# Biaxial strain in the (110) plane needed to reach a target minimum direct gap in CdGeP2 (I-42d)

At which biaxial strain in the (110) plane does the minimum direct gap of CdGeP2 (I-42d) reach 1.119 eV, within 0.009 eV? This is answered here by calculations with HLE17 in VASP. The crystal structures were relaxed beforehand with HSE06, a different method from the one used for the values here. For this question, results exist at 0, +0.8, +1.6 and +2.4 % only.

We begin at +0.8 %, where the calculation gives 1.050 eV. The value is below the target. One run alone does not show the direction, so we try +2.4 % next and obtain 0.925 eV. The last two results, joined by a straight line, reach the target at about -0.08 %. Taking the nearest available setting, 0 %, gives 1.114 eV. That result is close enough to the target of 1.119 eV, and no further runs are needed.